## Screening crystals that contain indium for a target minimum optical phonon frequency

Goal: a minimum optical phonon frequency of 77.79 cm⁻¹, within 2.00 cm⁻¹, among 10 crystals that contain indium. Candidates are run singly with PET-OMat-S in UPET.

For each candidate, the bulk modulus is available from earlier calculations. The values are as follows.

```
candidate,structure,bulk modulus (GPa)
In5As4P,R3m,49.78
NbInBi,Cc,76.23
InAs,wurtzite,47.44
ScTaInC,P-6m2,116.42
Zr4AlInC2,P-6m2,113.25
Sc5In2N7,I4/mmm,181.65
AlIn5As3N3,P3m1,71.37
AlGa2In2As5,I-4m2,55.64
AlInSbP,Pmm2,52.62
ZrMnInAu,P4mm,96.86
```

The choice is guided by earlier results for crystals that contain indium: where the bulk modulus is higher, the minimum optical phonon frequency is mostly higher as well.

1. Starting with AlIn5As3N3, the calculated minimum optical phonon frequency is 26.93 cm⁻¹.
2. The result is below target. Next is Sc5In2N7, with a higher bulk modulus of 181.65 GPa, giving 84.39 cm⁻¹.
3. The result is above target. Next is ScTaInC, with a lower bulk modulus of 116.42 GPa, giving 51.57 cm⁻¹.

Search closed without a match after three runs. The results so far and the search rule indicate that the wanted crystal should have a bulk modulus between 116.42 GPa and 181.65 GPa. None of the untried candidates falls in that interval. Closest result: Sc5In2N7, at 84.39 cm⁻¹.